Tuning the minimum direct gap of K2NaGaAs2 (Ibam) by biaxial strain in the (001) plane

The question here is which biaxial strain in the (001) plane gives K2NaGaAs2 (Ibam) a minimum direct gap of 1.433 eV, within 0.007 eV, and we settled it with SCAN calculations in VASP. Each structure was first relaxed with PBEsol, and these calculations started from the result. The available runs are restricted to -3, -2, -1 and 0 %, and intermediate settings were not computed.

The search began at −3 %, where the value is 1.473 eV. With the first run at an extreme setting giving too high a value, there was only one way to go, and −2 % was run next, giving 1.431 eV. The target, 1.433 eV, is thus reached within the tolerance after two runs, and the search ends.